The transverse speed of sound of crystals of space group Im-3m: a search for a target value

The question is this. Which of 15 crystals of space group Im-3m has a transverse speed of sound of 3.072 km/s, within 0.100 km/s? The transverse speed of sound is calculated for one candidate at a time, with PBE in VASP. The mean nearest-neighbour distance of each candidate is known from earlier calculations. The values are listed below.

| candidate | mean nearest-neighbour distance (Å) |
|---|---|
| Cs3KBr4 | 3.745 |
| Cs4I3Br | 3.993 |
| Al4Co3Rh | 2.508 |
| Sc4Al3Ru | 2.891 |
| Li4MgHg3 | 2.883 |
| Ba4TiSn3O12 | 2.227 |
| Al3Ru4Ge | 2.602 |
| Mg3ScAg4 | 2.920 |
| Al4RhIr3 | 2.609 |
| Ta7Nb | 2.874 |
| Cs4IBr3 | 3.875 |
| AlRu4Ge3 | 2.617 |
| Al4RhRu3 | 2.599 |
| MgSc3Ag4 | 2.961 |
| Sc4AlRu3 | 2.816 |

Earlier results suggest a rule that holds for crystals of space group Im-3m. Where the mean nearest-neighbour distance is larger, the transverse speed of sound is mostly lower. We follow this rule in choosing candidates. The starting candidate is Al3Ru4Ge. The value obtained is 3.540 km/s. Too high. We move to a larger mean nearest-neighbour distance and select Sc4AlRu3, with 2.816 Å. There the value is 3.036 km/s. The calculation for Sc4AlRu3 gives 3.036 km/s, which meets the target of 3.072 km/s. This required two runs.